**Setting the band gap of W4Se7S (P3m1) by varying the biaxial strain in the (0001) plane**

The aim of this part is to find the biaxial strain in the (0001) plane at which the band gap of W4Se7S (P3m1) reaches 0.722 eV, to within 0.008 eV, using rev-vdW-DF2 calculations in VASP 6.6.1. The geometries were not relaxed as part of these calculations, but had been relaxed beforehand with PBE+D3(BJ). Only the settings -2, -1, 0, +1 and +2 % were available for the runs.

The first run, at 0 %, gives 0.705 eV. This is too low, and one run alone does not show which way to go, so a second run was made at -1 %, which gives 0.725 eV. That is within the tolerance, so this run concluded the search. Interpolation between the runs places exactly 0.722 eV at roughly -0.85 %.